We sought the biaxial strain in the (0001) plane at which the strain normal to the plane of SiC4 (R3m) reaches -0.4 %, within 0.1 %, using GFN1-xTB calculations in tblite. Runs can be carried out only at -2, -1, +1 and +2 %, with no intermediate settings.

At -2 %, the initial run returns 0.8 %. So far the value is too high. It is known that a crystal that is stretched in a plane usually gets thinner across it, and the search therefore continues with -1 %, for which we obtain 0.4 %. From a straight line through the last two points, the target should lie at roughly +1.0 %. The run at +1 %, the nearest setting available, yields -0.4 %. Since this is within the tolerance, the search is complete after three runs.